We sought the share of N replaced by P at which the volume per atom of GaN (zinc blende) reaches 20.90 Å³, within 0.50 Å³, using PBE calculations in Quantum ESPRESSO. Runs are available at 0, 25, 50, 75 and 100 % and at no other settings.

Starting at 0 %, we obtain 11.77 Å³. An undershoot at the very first run, which used the outermost setting, leaves a single direction open. Moving one step in that direction, to 50 %, gives 15.97 Å³. This moves towards the target but does not reach it. Continuing in the same direction to 75 % yields 18.30 Å³. The last step went in the right direction but not far enough, so the next run was made further on, at 100 %. It gives 20.88 Å³. This lies within the tolerance, and the search ends here.